Question: which of 8 crystals of space group P2/m that contain selenium has a formation energy of −1.82 eV/atom, within 0.04 eV/atom? Method: vdW-DF-cx in SIESTA 5.4.2, one candidate per run.

The mean nearest-neighbour distances of the candidates come from earlier calculations. They are as follows.

| candidate | mean nearest-neighbour distance (Å) |
|---|---|
| GeSnSe4 | 2.659 |
| HfTaSe4 | 2.628 |
| PtWSe4 | 2.549 |
| ZrTiSn2Se8 | 2.668 |
| PdWSe4 | 2.538 |
| WPbSe4 | 2.602 |
| CaY2Te2Se2 | 2.891 |
| WSnSe4 | 2.587 |

For crystals of space group P2/m that contain selenium, the formation energy mostly falls as the mean nearest-neighbour distance rises. Earlier results show this. The choice of the next candidate follows it. First candidate: PtWSe4, with a formation energy of −0.16 eV/atom. The result is above the target. The next candidate should have a larger mean nearest-neighbour distance. CaY2Te2Se2, at 2.891 Å, gives −1.80 eV/atom. This crystal is the one sought. The search ends.